The aim here is to find the pressure that gives KBr (rock salt) a minimum direct gap of 5.156 eV within 0.020 eV. All calculations were done with rSCAN in Quantum ESPRESSO 7.5. The crystal structures had been relaxed with r2SCAN before these calculations. Only 0, 1, 2 and 3 GPa can be used as settings.

At 0 GPa, the first calculation yields 4.875 eV.

The value from the first run, taken at an end of the range, was too low. The settings left to try all lie on the same side of it. Of these, 1 GPa is next, with a result of 5.029 eV.

Drawing a straight line through the two most recent results puts the target at roughly 1.8 GPa. The nearest setting I can use is 2 GPa. It gives 5.160 eV.

That is close enough to the target of 5.156 eV, and no further runs were needed.